**Searching among crystals that contain molybdenum for a given volume per atom**

Here we search 15 crystals that contain molybdenum for a volume per atom of 13.64 Å³, allowing 0.30 Å³ either way. Every calculation is an r2SCAN-L run in VASP, made for one candidate before moving on. The mean atomic mass of each candidate is already known and is given in the table below.

| candidate | structure | mean atomic mass (u) |
|---|---|---|
| Ba2WMoO6 | Fm-3m | 65.0 |
| VMoN2 | P312 | 43.7 |
| MoN | P6_3/mmc | 55.0 |
| MoGe | P2_13 | 84.3 |
| Mo3Sn | Pm-3n | 101.6 |
| TaWMo4 | Cmmm | 124.8 |
| MoAs | P6_3/mmc | 85.4 |
| WMoSiGe3 | Cm | 87.6 |
| MoSi2 | Cmcm | 50.7 |
| Mg2CrMoN4 | P-3m1 | 31.6 |
| TaMoCN | Pmm2 | 75.7 |
| Al5Mo | R32 | 38.5 |
| BaMoO3 | cubic perovskite | 56.3 |
| MoC | P6_3/mmc | 54.0 |
| MoP | NiAs type | 63.5 |

In earlier results for crystals that contain molybdenum, those with a higher mean atomic mass have mostly had a larger volume per atom, so we choose candidates with this in mind. The first candidate is MoGe, whose volume per atom comes out at 15.51 Å³. Too high, so a lower mean atomic mass is wanted. We take Ba2WMoO6 (65.0 u), which yields 13.60 Å³. That matches the target of 13.64 Å³, so this crystal is the one sought.